We searched among 13 crystals of space group R3m that contain phosphorus for one with a minimum optical phonon frequency of 47.00 cm⁻¹, within 4.00 cm⁻¹, calculating the minimum optical phonon frequency of one candidate at a time with PET-MAD-S 1.6 in UPET.

Earlier calculations had given the mean nearest-neighbour distance for every candidate. These values are collected in the following table.

| candidate | mean nearest-neighbour distance (Å) |
|---|---|
| Ga5As2P2N | 2.262 |
| B4As2PN | 1.857 |
| BaPH | 1.905 |
| Al3In4P7 | 2.439 |
| Ga4SbAs2P | 2.444 |
| B5As2P2N | 1.875 |
| Al3B2AsP4 | 2.167 |
| Al4P3N | 2.187 |
| AlB3As2P2 | 2.076 |
| Al5As2P2N | 2.252 |
| InSiP | 2.420 |
| GaInP2 | 2.409 |
| In5As2P2N | 2.459 |

Earlier data on crystals of space group R3m that contain phosphorus showed a larger mean nearest-neighbour distance mostly paired with a lower minimum optical phonon frequency. The next candidate was chosen with this in mind. Starting with Ga5As2P2N, we found a minimum optical phonon frequency of 52.97 cm⁻¹. The last value exceeded the target, so GaInP2, with its larger mean nearest-neighbour distance of 2.409 Å, was calculated next, giving 65.78 cm⁻¹. The calculation for GaInP2 moved the result away from the target. The rule of thumb had not held here, so mean nearest-neighbour distance could not be the whole story, and we went on. Being too high, the result led to the choice of Ga4SbAs2P, a crystal with a larger mean nearest-neighbour distance of 2.444 Å, which yielded 47.55 cm⁻¹. The value was close enough to 47.00 cm⁻¹, and the search stopped with this crystal.